At which biaxial strain in the (10-10) plane does the volume per atom of SrAuBi (P6_3/mmc) come to 31.421 Å³, within 0.040 Å³? We run PBE calculations in SIESTA 5.4.2 to find out. We restrict the search to -1, -0.5, 0, +0.5 and +1 %, since the setup allows runs at these settings only.

At 0 %, the first calculation yields 31.000 Å³.

The current value is too low, and stretching a crystal usually gives it more volume. The next run therefore uses +0.5 % and returns 31.203 Å³.

A straight line through the last two runs reaches the target at about +1.04 %. The nearest available setting is +1 %, and it gives 31.407 Å³.

The value is close enough to 31.421 Å³, so no further runs follow.